A search was undertaken among 13 chlorine-doped crystals for a substitution energy of 1.6 eV, within 0.2 eV. Candidates are treated individually, with PET-MAD-S 1.6 in UPET. The candidates and their changes in volume per atom, as known from earlier calculations, are summarised below.

<table>
<tr><th>candidate</th><th>crystal structure</th><th>defect</th><th>change in volume (%)</th></tr>
<tr><td>Nb5C2N3</td><td>P-6m2</td><td>Cl-doped, cell of 40 atoms</td><td>1.465</td></tr>
<tr><td>In2TeC</td><td>R3m</td><td>Cl-doped, cell of 28 atoms</td><td>−0.966</td></tr>
<tr><td>NiS</td><td>NiAs type</td><td>Cl-doped, cell of 36 atoms</td><td>0.681</td></tr>
<tr><td>TiSn3Se2S6</td><td>Cm</td><td>Cl-doped, cell of 24 atoms</td><td>0.680</td></tr>
<tr><td>Zr2W2C3</td><td>R3m</td><td>Cl-doped, cell of 28 atoms</td><td>3.057</td></tr>
<tr><td>MoB2</td><td>P6/mmm</td><td>Cl-doped, cell of 24 atoms</td><td>10.942</td></tr>
<tr><td>Pb3SeS2</td><td>P-3m1</td><td>Cl-doped, cell of 24 atoms</td><td>0.975</td></tr>
<tr><td>Zn3Hg3Se2S4</td><td>P3m1</td><td>Cl-doped, cell of 36 atoms</td><td>0.579</td></tr>
<tr><td>Ga7Te10</td><td>R32</td><td>Cl-doped, cell of 34 atoms</td><td>0.806</td></tr>
<tr><td>SiC</td><td>P6_3mc</td><td>Cl-doped, cell of 32 atoms</td><td>3.902</td></tr>
<tr><td>ZrSiS</td><td>P4/nmm</td><td>Cl-doped, cell of 24 atoms</td><td>0.580</td></tr>
<tr><td>NbS</td><td>NiAs type</td><td>Cl-doped, cell of 36 atoms</td><td>0.938</td></tr>
<tr><td>HfTi2N3</td><td>P-3m1</td><td>Cl-doped, cell of 24 atoms</td><td>4.852</td></tr>
</table>

Earlier results for chlorine-doped crystals show that those with a larger change in volume per atom mostly have a higher substitution energy, and this guides the choice of candidates. The first candidate is Cl-doped In2TeC, whose substitution energy comes out as −1.0 eV. Since the value falls short of the target, the next candidate was chosen with a larger change in volume per atom. This is Cl-doped Zr2W2C3, at 3.057 %, and the result was 1.7 eV. This identifies the crystal sought, and no further candidates need to be examined.